We seek the biaxial strain in the (0001) plane at which GaInAs2 (R3m) has a density of 4.952 g/cm³ (tolerance 0.020 g/cm³). The density is calculated with PET-OMat-S, using UPET. The runs are restricted to 0, +1.5, +3 and +4.5 %, and no other settings are available.

A first calculation at 0 % yields 5.185 g/cm³. So far the result is too high, and stretching a crystal usually lowers its density. This points to +3 %, where we obtain 4.957 g/cm³. That is close enough to the target, so we stop here.